Which of 10 point defects in crystals that contain lutetium has a maximum gap near the Fermi level of 4.6 eV, within 0.1 eV? I calculated the maximum gap near the Fermi level with PBE in the unnamed plane-wave code, one candidate at a time.

I started from earlier calculations, which provide the distance to the site's neighbours of every candidate, as listed below.

| candidate | crystal structure | defect | mean distance to neighbours (Å) |
|---|---|---|---|
| LuScAl2O6 | P-3m1 | Cl-doped, cell of 30 atoms | 2.210 |
| RbLuSO | R3m | Cl-doped, cell of 28 atoms | 2.799 |
| La2Lu2Y2O9 | P3m1 | N-doped, cell of 45 atoms | 2.298 |
| La2LuYO6 | Pm | N-doped, cell of 40 atoms | 2.630 |
| LuScSi2O7 | C2 | F-doped, cell of 33 atoms | 1.704 |
| LuYSe2F2 | R-3m | Ca-doped, cell of 24 atoms | 2.899 |
| Lu2TaNbO8 | P2 | Br-doped, cell of 24 atoms | 2.605 |
| NaLuS2 | R-3m | K-doped, cell of 28 atoms | 3.012 |
| LuYAl2O6 | Imm2 | Hf-doped, cell of 40 atoms | 2.195 |
| LuGaIn2O6 | R3 | F-doped, cell of 40 atoms | 2.350 |

In earlier results for point defects in crystals that contain lutetium, a larger distance to the site's neighbours is mostly paired with a smaller maximum gap near the Fermi level. I used that pattern to decide which candidate to try.

I started with Ca-doped LuYSe2F2, which gives 1.9 eV. Since the value is too low, I chose F-doped LuScSi2O7, with a distance to the site's neighbours of 1.704 Å, which is smaller. The result is 4.6 eV. With this, the search is over: this crystal is the one I was after.